Target lattice parameter a for SiC (zinc blende): a search over share of C replaced by Ge

The aim is to find the share of C replaced by Ge at which SiC (zinc blende) has a lattice parameter a of 4.3911 Å, to within 0.0600 Å. I use PBEsol in GPAW. The settings I can compute are limited to 0, 25, 75 and 100 %.

At 25 %, the result is 4.6664 Å. The value is above the target. To find the direction, I run a second point at 100 %, which gives 5.5570 Å. The linear estimate from the last two runs is about 2 %. I run the closest setting, 0 %, and get 4.3670 Å. This result lies within the tolerance of the target, and I stop after three runs.